## Ta3W2C5 (I4/mmm): adjusting biaxial strain in the (001) plane to reach a chosen volume per atom

Task for Ta3W2C5 (I4/mmm): tune the biaxial strain in the (001) plane until the volume per atom hits 10.676 Å³, within 0.020 Å³. All runs use PET-OMAD-S in UPET. The setup allows runs at -1.6, -0.8, 0, +0.8 and +1.6 % and at no other settings.

We start at +1.6 % and get 10.928 Å³. The value so far is too high. Since stretching a crystal usually gives it more volume, the next run moves to +0.8 %, which gives 10.803 Å³. Drawing a straight line through the last two points puts the target near -0.01 %. At 0 %, the nearest option, we obtain 10.682 Å³. That lies close enough to 10.676 Å³, and the search ends after three runs.

Here are the runs from this entry, in the order they ran.

| strain (%) | volume per atom (Å³) |
|---|---|
| 1.6 | 10.928 |
| 0.8 | 10.803 |
| 0 | 10.682 |